At which biaxial strain in the (010) plane does the volume per atom of HfTiSi2O8 (Pmmm) reach 8.88 Å³, within 0.03 Å³? I answered this with PET-OMAD-S+D3(BJ) calculations in UPET 0.3.1. I have -4.5, -3, -1.5 and 0 % to choose from when setting up runs, and nothing in between.

I started at −3 %, which gives 9.11 Å³.

The result so far is too high. Since stretching a crystal usually gives it more volume, I moved to −4.5 %, which gives 8.88 Å³. With 8.88 Å³ at −4.5 %, the target of 8.88 Å³ is met. I needed two runs.